Which pressure gives Ta2NbAl12W (Pmmm) a density of 7.10 g/cm³, to a tolerance of 0.07 g/cm³? Runs with PBEsol in the unnamed code settle the question. Only the settings 0, 5, 10 and 20 GPa may be used for the runs.

The search begins at 0 GPa, which gives 6.48 g/cm³.

The value so far is too low. Since pressure raises the density, the next setting is 10 GPa, which gives 6.90 g/cm³.

The previous step moved towards the target without reaching it. Continuing to 20 GPa yields 7.26 g/cm³.

The search ends without a setting within the tolerance. Neighbouring settings 10 GPa and 20 GPa give results on either side of 7.10 g/cm³. Of these, 20 GPa is closer, with 7.26 g/cm³. Interpolating linearly places the target at about 15.6 GPa.